Looking through crystals that contain chlorine for a given minimum direct gap

I used HSE06 in PySCF 2.15.1 to find which of 11 crystals that contain chlorine reaches a minimum direct gap of 2.882 eV. The tolerance was 0.200 eV, and each run covered one candidate. I took structures that had already been relaxed with PBE.

Below is the mean atomic mass of each candidate, known before the search.

```
candidate,structure,mean atomic mass (u)
KClO4,F-43m,23.1
CsPbI2Cl,Pmmm,125.9
CsK3Cl4,Pm-3m,49.0
Tl2PdCl4,P4/mmm,93.9
Rb2PdCl4,P4/mmm,59.9
KCdCl3,cubic perovskite,51.6
RbCdCl3,cubic perovskite,60.8
LiCl,CsCl type,21.2
CsRbCl2,P4/mmm,72.3
AlCl3,ReO3 type,33.3
RbClO4,F-43m,30.8
```

Earlier results tell us something about crystals that contain chlorine. When the mean atomic mass is higher, the minimum direct gap is mostly smaller. I relied on that.

The first candidate is KCdCl3. Its minimum direct gap comes out as 3.477 eV. The result is above the target. I moved to a crystal with a higher mean atomic mass, RbCdCl3 with 60.8 u. It comes out at 3.366 eV. From the last two runs, a linear estimate gives a mean atomic mass of roughly 100.9 u. Tl2PdCl4 has 93.9 u, the nearest of those left. The result is 2.861 eV. This is the one. The search among the crystals stops here.